Finding the biaxial strain in the (001) plane at which ZnIr2B2 (I4/mmm) reaches a given density

In this exercise we look for the biaxial strain in the (001) plane at which ZnIr2B2 (I4/mmm) has a density of 13.937 g/cm³, within 0.020 g/cm³. The calculations are done with PBE in VASP. In this exercise the calculations can be carried out only at the settings -3.6, -2.4, -1.2 and 0 %, so the answer must be chosen from among these values.

At 0 %, the starting point, the result is 13.774 g/cm³. So far the value is too low. Since stretching a crystal usually lowers its density, the next setting should lie on the side that corrects this, and we therefore try -2.4 %, which gives 14.046 g/cm³. If the last two results are joined by a straight line, the target falls at about -1.4 %. We calculate at -1.2 %, the available setting nearest to it, and get 13.927 g/cm³. The result is within the tolerance of the target, so we stop here, having made three runs.

To close the exercise, the table below summarizes each run in the sequence in which it was made.

\begin{tabular}{lr}
\hline
strain (\%) & density (g/cm³) \\
\hline
0 & 13.774 \\
-2.4 & 14.046 \\
-1.2 & 13.927 \\
\hline
\end{tabular}